### Searching sheets that contain sulfur for a chosen effective electron mass

Among 12 sheets that contain sulfur, we look for one with an effective electron mass of 0.16 mₑ, within 0.02 mₑ. The effective electron mass is calculated with rev-vdW-DF2 using VASP 6.6.1, for one candidate after another.

The table below lists the minimum direct gap of each candidate, taken from earlier calculations.

| candidate | form | minimum direct gap (eV) |
|---|---|---|
| ZrPtSe2S2 | single layer | 0.96 |
| MoS2 | 4 layers | 1.69 |
| Sc2Ge2S5 | single layer | 1.06 |
| HfSeS | 2 layers | 0.63 |
| In4Te2SeS | 2 layers | 0.58 |
| GaInS2 | 2 layers | 1.40 |
| Ge5Sn3Se4S4 | single layer | 0.97 |
| WS2 | 4 layers | 1.83 |
| Ga2SeS | 4 layers | 1.05 |
| GeS | 4 layers | 1.31 |
| WSeS | 4 layers | 1.70 |
| SnS2 | 5 layers | 1.56 |

The choice is guided by earlier results for sheets that contain sulfur. In these, a larger minimum direct gap mostly comes with a larger effective electron mass. We begin with HfSeS. Its effective electron mass comes out as 0.33 mₑ. This is above the target. A smaller minimum direct gap should help. In4Te2SeS has a minimum direct gap of 0.58 eV, and its result is 0.15 mₑ. This crystal therefore meets the target, and the search stops after two runs.